Finding a crystal with a given work function among films that contain antimony

Among 14 films that contain antimony, the task is to identify a crystal whose work function equals 4.34 eV within 0.04 eV. Each candidate in turn is calculated with PBE in VASP.

Earlier calculations provide the mean nearest-neighbour distance of each candidate, and the table below summarises them.

\begin{tabular}{lrrr}
\hline
candidate & crystal structure & film & mean nearest-neighbour distance (Å) \\
\hline
NiSb2(010) & Pnnm & 6.4 Å & 2.517 \\
Mg2Sb3(11-20) & P-3m1 & 9.6 Å & 2.870 \\
BaSb2(010) & C2/m & 5.1 Å & 3.060 \\
MnSb(11-20) & NiAs type & 8.2 Å & 2.697 \\
MnSb3P(110) & – & 8 Å, P at the surface & 2.494 \\
Cr2SbAs(11-20) & P-6m2 & 7.6 Å & 2.539 \\
SnSb(001) & rock salt & 15.5 Å & 2.999 \\
LaSb(001) & rock salt & 13.1 Å & 3.231 \\
Bi2Sb3(11-20) & – & 11 Å, Bi at the surface & 2.920 \\
AlNi2Sb(100) & Pmn2\_1 & 3.9 Å & 2.401 \\
BiSb(010) & P2\_1/m & 8.9 Å & 2.951 \\
Ti2Sb(001) & I4/mmm & 7.4 Å & 2.773 \\
FeSb2(010) & Pnnm & 16.3 Å & 2.566 \\
InAu2SnSb2(11-20) & R3m & 4.8 Å & 2.788 \\
\hline
\end{tabular}

The choice was guided by a trend seen in earlier results for films that contain antimony, namely that a larger mean nearest-neighbour distance mostly comes with a smaller work function.

The first candidate is MnSb3P(110), and its work function comes out as 4.78 eV.

This is too high, so a crystal with a larger mean nearest-neighbour distance is tried next: InAu2SnSb2(11-20), whose mean nearest-neighbour distance is 2.788 Å. It gives 4.24 eV.

By a linear estimate from the last two runs, the target lies at a mean nearest-neighbour distance of about 2.734 Å. The calculation for the nearest remaining candidate, MnSb(11-20) with 2.697 Å, gives 4.32 eV.

Since this lies within the tolerance, the crystal in question is the one sought, and the search stops after three runs.